## Formation energy screening across crystals that contain indium

Question: which of 14 crystals that contain indium has a formation energy of -0.7750 eV/atom, within 0.0500 eV/atom? The formation energy is calculated with r2SCAN+rVV10+SOC in the unnamed code, one candidate at a time.

Table: mean nearest-neighbour distance of the candidates, from earlier calculations.

| candidate | mean nearest-neighbour distance (Å) |
|---|---|
| In2GeSb2Te7 (P3m1) | 2.958 |
| InAg2Au (P4/mmm) | 2.878 |
| InAg2Sn (P4/mmm) | 3.072 |
| Ga3InTe4 (P3m1) | 2.615 |
| InSbTe2S (R3m) | 2.851 |
| InSbTe2Se (R3m) | 2.922 |
| YSc2In2N5 (Imm2) | 2.281 |
| InAg2Ge (P4/mmm) | 2.953 |
| InGe2SbS5 (P3m1) | 2.579 |
| InGe2BiS5 (P3m1) | 2.600 |
| Ga3InSe4 (P3m1) | 2.497 |
| InBiTe2Se (R3m) | 2.953 |
| ScInS2 (P6_3/mmc) | 2.718 |
| GaInAg2 (P4/mmm) | 2.938 |

Earlier results for crystals that contain indium show that those with a larger mean nearest-neighbour distance mostly have a higher formation energy. This guides the choice of candidates.

The first candidate is ScInS2. Its formation energy comes out as -1.5848 eV/atom. The value is below the target. The next candidate, InAg2Sn, has a larger mean nearest-neighbour distance (3.072 Å) and gives 0.0768 eV/atom. By a linear estimate, the target corresponds to a mean nearest-neighbour distance of roughly 2.891 Å. Of those left, InAg2Au, at 2.878 Å, is the closest and yields -0.1187 eV/atom. The result is too high. InSbTe2S, with a smaller mean nearest-neighbour distance of 2.851 Å, follows and gives -0.2647 eV/atom. The closest result was that of InSbTe2S, -0.2647 eV/atom. By the computed values and the search rule, the wanted mean nearest-neighbour distance lies between 2.718 Å and 2.851 Å. The list of untried candidates contains none in this range, and the search ends here without a match.